Here's a search for the biaxial strain in the (0001) plane at which Si3Ge2Sn (P3m1) has a minimum direct gap of 0.42 eV (tolerance 0.01 eV). All runs are LDA, done in CP2K. Only -0.5, 0, +0.5 and +1 % are available as settings for the runs, so intermediate values can't be checked directly.

Starting at 0 %, the result is 0.40 eV. That's too low, and from one run there's no telling which way to go, so the second run is at +0.5 %. It gives 0.35 eV.

The value moved away from the target, so -0.5 %, on the other side, is next. The result is 0.46 eV. The target of 0.42 eV falls between the results for -0.5 % and 0 %, two neighbouring settings, yet neither one is close enough. 0 % comes nearest at 0.40 eV. Interpolating linearly between them puts the target at roughly -0.17 %.